## Screening crystals that contain silver for a target density of states near the Fermi level

The question was which of these 12 crystals that contain silver has a density of states near the Fermi level of 0.64 states/eV per atom, give or take 0.02 states/eV per atom. I ran the candidates one by one with RPBE in GPAW 26.7.0. The structures were relaxed first, with PBEsol. These calculations used them as they were. For guidance I used the mean atomic mass, which is known for all of them:

| candidate | structure | mean atomic mass (u) |
|---|---|---|
| Cs2MnAgF6 | Fm-3m | 54.26 |
| AgO | P4_2/mmc | 61.93 |
| Rb2MnAgF6 | Fm-3m | 44.77 |
| SrAg2Si2 | I4/mmm | 71.91 |
| Li3Ag3AsP | P3m1 | 56.29 |
| AgSbTe2 | R-3m | 121.21 |
| Ag2O | CdI2 type | 77.25 |
| VAgTe2 | R-3m | 103.50 |
| Cu2AgSn | F-43m | 88.42 |
| AgIrW2 | Pmm2 | 166.94 |
| InCu2Ag | F-43m | 87.45 |
| LiAg2H6 | P321 | 25.41 |

I chose by mean atomic mass. In earlier results for crystals that contain silver, crystals with a higher mean atomic mass mostly have a higher density of states near the Fermi level. I started with AgO, which gave 0.44 states/eV per atom. The result was below the target. So I went to a higher mean atomic mass and chose InCu2Ag (87.45 u). That gave 0.27 states/eV per atom. InCu2Ag went the wrong way, despite the rule of thumb. Mean atomic mass clearly isn't the whole story. The search continued. As the value was too low, AgIrW2 was taken next because of its higher mean atomic mass of 166.94 u. A value of 0.65 states/eV per atom was obtained. That matches 0.64 states/eV per atom within the tolerance. This is the one. It took three runs.